My aim in this section is to find the biaxial strain in the (0001) plane at which ScTaInC (P6_3mc) attains a mean nearest-neighbour distance of 2.4103 Å, to within 0.0010 Å. The calculations were done with PBEsol, using GPAW. Calculations are available only at the following settings: -1.6, -0.8, 0, +0.8 and +1.6 %.

The first run, at 0 %, gives 2.4033 Å.

The search has so far produced a value that is too low. As stretching a crystal usually moves its atoms apart, the setting to try next is +0.8 %. Its result is 2.4102 Å. The result falls within the tolerance, and two runs were enough to reach it.